The effective hole mass across crystals with the rock-salt structure and the search for a target value

Among 11 crystals with the rock-salt structure, we look for an effective hole mass of 0.355 mₑ, within 0.040 mₑ, and run PBE in Quantum ESPRESSO 7.5 on one candidate at a time.

From earlier calculations, the minimum direct gap of each candidate is known:

| candidate | minimum direct gap (eV) |
|---|---|
| SrO | 3.4 |
| LiBr | 4.9 |
| KH | 3.4 |
| SrTe | 2.5 |
| LiH | 3.0 |
| MgSe | 2.4 |
| RbH | 2.9 |
| NaH | 4.6 |
| NaI | 3.6 |
| KBr | 4.3 |
| AgCl | 2.9 |

Earlier work on crystals with the rock-salt structure shows the effective hole mass mostly rising together with the minimum direct gap, so candidates with a larger minimum direct gap are expected to have a larger effective hole mass.

KBr comes first and gives 1.421 mₑ. Too high. The next candidate, MgSe, has a smaller minimum direct gap (2.4 eV) and yields 0.347 mₑ. This crystal meets 0.355 mₑ, and the search concludes.